Screening crystals of space group P-31m by mean nearest-neighbour distance

Which of 10 crystals of space group P-31m has a mean nearest-neighbour distance of 1.993 Å, within 0.030 Å? We calculate the mean nearest-neighbour distance for one candidate at a time, with MACE-MPA-0 in MACE.

The table gives the known mean atomic mass of each candidate.

| candidate | mean atomic mass (u) |
|---|---|
| Nb6CN2 | 66 |
| MgNi5Te6 | 90 |
| BaNb2O6 | 47 |
| MnP2O6 | 24 |
| La10Sn6ICl | 126 |
| Ta2C | 125 |
| SrCaSb4O12 | 45 |
| LiScPb2O6 | 56 |
| Ni2Ir7 | 163 |
| BaCaSb4O12 | 48 |

Among crystals of space group P-31m, a higher mean atomic mass mostly goes with a larger mean nearest-neighbour distance, as earlier results show. This guides our next pick.

MgNi5Te6 goes first. It gives 2.688 Å.

We need a lower value, so we move to a lower mean atomic mass. SrCaSb4O12 has 45 u and gives 2.073 Å.

The result lies above the target. The next candidate needs a lower mean atomic mass. We take MnP2O6 (24 u) and get 1.783 Å.

Compare the remaining candidates with the range from 24 u to 45 u. The results so far and the search rule put the wanted mean atomic mass inside this range. No untried candidate lies inside it. The search therefore ends without a result. Of the crystals computed, SrCaSb4O12 gives the closest value, 2.073 Å.